Screening phosphorus-doped crystals for a chosen maximum gap near the Fermi level

Which of these 10 phosphorus-doped crystals has a maximum gap near the Fermi level of 3.70 eV, within 0.08 eV? To answer that, the candidates were calculated one at a time with LDA in GPAW.

Here is the change in volume per atom of each candidate, taken from earlier calculations:

```
candidate,crystal structure,defect,change in volume (%)
Zn8SeS7,P3m1,"P-doped, cell of 48 atoms",0.0
Zn4SeS3,P3m1,"P-doped, cell of 32 atoms",0.0
Si7Ge,R3m,"P-doped, cell of 32 atoms",-1.1
Ta2O5,Cmmm,"P-doped, cell of 28 atoms",1.7
Zn4CdSe2S3,R3m,"P-doped, cell of 30 atoms",-1.0
SiC,R-3m,"P-doped, cell of 28 atoms",-1.1
C,diamond,"P-doped, cell of 54 atoms",2.9
Si2Ge,P3m1,"P-doped, cell of 36 atoms",-0.9
GeC7,P-43m,"P-doped, cell of 64 atoms",-0.8
CdSe,zinc blende,"P-doped, cell of 32 atoms",-0.9
```

A helpful pattern from earlier work on phosphorus-doped crystals is that those with a larger change in volume per atom mostly have a larger maximum gap near the Fermi level. We can use that to decide which candidate to try.

I started with P-doped Si2Ge, which gives 0.36 eV. This is less than the target, which points toward a larger change in volume per atom. P-doped C, with 2.9 %, gives 3.75 eV. This crystal is the answer, since its result is within the tolerance of the target.